# A search among crystals of space group Imm2 for a given band gap

This page tracks a search through 9 crystals of space group Imm2 for a band gap of 3.3 eV within 0.1 eV, with each candidate calculated separately in VASP at the rSCAN level. The geometries were taken from an earlier relaxation with PBEsol.

Below, each candidate is shown with its mean atomic mass, known beforehand.

| candidate | mean atomic mass (u) |
|---|---|
| CaMgTi2O6 | 26 |
| Sc2In2Te3Se3 | 94 |
| GaB2N3 | 22 |
| Al3SbAs2 | 59 |
| ZrTiPb2O6 | 65 |
| CoPt | 127 |
| La2InSi2Pb | 109 |
| CdPb2TeSe2 | 135 |
| Si2Ge2SnC | 55 |

Earlier results for crystals of space group Imm2 show that those with a higher mean atomic mass mostly have a smaller band gap, and this guides which candidate to try next.

The first candidate is La2InSi2Pb, and its band gap comes out as 0.0 eV. Below target. The next choice is GaB2N3, with a lower mean atomic mass of 22 u. Its result is 3.4 eV. That meets the target: GaB2N3 gives 3.4 eV, after two runs in total.